Selecting from crystals of four elements by band gap

Using LDA in CP2K, we calculate the band gap of one candidate after another from 8 crystals of four elements until one comes within 0.1 eV of 1.3 eV. Before these calculations, the structures were relaxed with PBEsol.

As a guide, the table below shows the mean atomic mass of each candidate, known beforehand.

```json
[
  {"candidate": "AlGa2In2As5", "structure": "R3m", "mean atomic mass (u)": 77.07},
  {"candidate": "Sc4AlGa3N8", "structure": "P3m1", "mean atomic mass (u)": 33.00},
  {"candidate": "Zn2Cd2SeS3", "structure": "P3m1", "mean atomic mass (u)": 66.34},
  {"candidate": "Al2GaInP4", "structure": "Cm", "mean atomic mass (u)": 45.30},
  {"candidate": "Na2In2SeS3", "structure": "Cm", "mean atomic mass (u)": 56.35},
  {"candidate": "KVCuN2", "structure": "P-4m2", "mean atomic mass (u)": 36.32},
  {"candidate": "La2AlNiO6", "structure": "P4/mmm", "mean atomic mass (u)": 45.95},
  {"candidate": "AlGa4BN6", "structure": "P3m1", "mean atomic mass (u)": 33.39}
]
```

Within crystals of four elements, earlier calculations suggest that a higher mean atomic mass usually comes with a smaller band gap. That tendency guides which candidate is tried next.

1. For the first candidate, AlGa2In2As5, the band gap comes out at 0.0 eV.
2. That is too low, so the next candidate is a crystal with a lower mean atomic mass: Na2In2SeS3, whose mean atomic mass is 56.35 u. It gives 1.2 eV.

At 1.2 eV, the result for Na2In2SeS3 is close enough to 1.3 eV, and two runs were needed to find it.